Using the unnamed code at the r2SCAN level, I search 13 crystals that contain arsenic for a mean nearest-neighbour distance of 2.6627 Å, with a tolerance of 0.0200 Å, calculating one candidate at a time. The following table lists the mean atomic mass of all candidates, which is known beforehand.

| candidate | mean atomic mass (u) |
|---|---|
| In6As5P (Cm) | 91.2 |
| Ga2AsN (P-4m2) | 57.1 |
| YAlAsN (P3m1) | 51.2 |
| Zn3In3As2PTe3 (Cm) | 92.0 |
| Ba2InAsO6 (P4/mmm) | 56.0 |
| Ga2AsN (P3m1) | 57.1 |
| Ga2AsP (P-4m2) | 61.3 |
| Ga3InSb2As2 (Fmm2) | 89.7 |
| AlIn2BAs4 (Cm) | 70.9 |
| Al2BiAs (P3m1) | 84.5 |
| AlGa2AsN2 (C222_1) | 44.9 |
| Ga2HgAs2 (Cmmm) | 98.0 |
| Al3AgAs2Se2 (P-4m2) | 62.1 |

Among crystals that contain arsenic, a higher mean atomic mass has mostly gone with a larger mean nearest-neighbour distance in earlier results, and I rely on this to choose among the candidates.

I begin with AlIn2BAs4 and find a mean nearest-neighbour distance of 2.3266 Å. The value lies below the target, so I select Ga2HgAs2, with a higher mean atomic mass of 98.0 u. I find 2.6709 Å. I therefore take this crystal as the one I was looking for, since its result meets the target within the tolerance. In total I made two runs.